Bi2Se3 (R-3m): solving for the share of Se replaced by S at a wanted volume per atom

The aim is the share of Se replaced by S at which Bi2Se3 (R-3m) has a volume per atom of 27.4 Å³ (tolerance 0.2 Å³). Runs were done with SevenNet-l3i5+D3(BJ) in SevenNet. Only 0, 16.7, 50, 83.3 and 100 % can be run, and nothing in between.

A first run at 83.3 % yields 25.6 Å³.

That is too low, and one run does not show which direction helps, so I ran 100 % as well: 25.1 Å³.

Fitting a line through the last two results puts the target near 23 %. I ran the nearest setting, 16.7 %: 27.8 Å³.

Since 16.7 % and 83.3 % bracket the target, I ran 50 % in between. Result: 26.8 Å³.

Result: no match. The neighbouring settings 16.7 % and 50 % straddle 27.4 Å³, and neither is within the tolerance. 16.7 % is nearest, at 27.8 Å³, and a linear estimate between them places the target at about 30 %.